The aim was a band gap of 2.662 eV for Ga2O3 (Ia-3), to within 0.040 eV, by adjusting the pressure. The calculations used PBE in Quantum ESPRESSO 7.5. No settings other than 0, 5, 10 and 20 GPa can be used for the runs.

At 0 GPa, the calculation gives 2.241 eV. With the first run at the end of the available range giving a value that is too low, all remaining settings lie on one side of it. Of these, 10 GPa is tried next and gives 2.647 eV. With the result inside the tolerance, the search stops at this point.